### Finding a target minimum direct gap among crystals of space group I4/m

Which of 12 crystals of space group I4/m has a minimum direct gap of 3.12 eV, within 0.10 eV? We calculate the minimum direct gap for one candidate at a time, with HSE06 in VASP. Before these calculations, all structures had been relaxed with PBEsol.

The known values of the mean atomic mass are these:

| candidate | mean atomic mass (u) |
|---|---|
| Ga2Te5 | 111 |
| Sr2ZrSnO6 | 48 |
| Sr2ZrTiO6 | 41 |
| Sr2NbBiO6 | 57 |
| Sr2LaNbO6 | 50 |
| B2Te5 | 94 |
| Ba2SnPbO6 | 70 |
| LaTaPb2O6 | 83 |
| HfTiPb2O6 | 74 |
| Sr2HfTiO6 | 50 |
| La2ScAlO6 | 45 |
| In2Te5 | 124 |

For crystals of space group I4/m, earlier results link mean atomic mass and minimum direct gap. Where the mean atomic mass is higher, the minimum direct gap is mostly smaller. This helps us pick candidates.

We begin with Sr2HfTiO6 and obtain 4.34 eV.

The value is above the target. Next comes Ba2SnPbO6, whose mean atomic mass is higher at 70 u. The result is 1.51 eV.

A linear estimate through the two most recent results gives a mean atomic mass of about 59 u. Of the candidates still available, Sr2NbBiO6 lies nearest at 57 u, and its result is 3.10 eV.

It is within the tolerance, so the search ends with this crystal.